### A crystal with a chosen refractive index among crystals that contain barium

Which of 14 crystals that contain barium has a refractive index of 1.842, within 0.030? Each candidate is calculated in turn. The calculations use PBE in VASP.

Earlier calculations supply the band gap. The table gives it for every candidate.

```
candidate	structure	band gap (eV)
BaCu2O2	I4_1/amd	1.4
BaTiO3	Amm2	2.3
BaBe3O4	P-62c	4.3
BaMoO4	I4_1/a	4.0
BaCaZr2O6	P4/mmm	3.2
Ba3Nb2ZnO9	P-3m1	2.9
Cs4BaBr6	R-3c	4.3
Ba3SrCl4F4	I4mm	5.5
Ba2LaNbO6	Fm-3m	3.1
BaTiSnPbO6	F-43m	2.7
Ba2CaMoO6	I4/m	2.2
BaMgTi2O6	Amm2	2.8
BaCl2	fluorite	5.4
BaSrZrTiO6	F-43m	2.4
```

Among crystals that contain barium, a larger band gap mostly goes with a lower refractive index. Earlier results show this. The choice of candidate follows from it.

The opening candidate is BaTiO3, with a result of 2.358.

That is too high. The next candidate has a larger band gap. It is BaBe3O4, with a band gap of 4.3 eV. It gives 1.830.

It matches the target of 1.842. The search stops after two runs.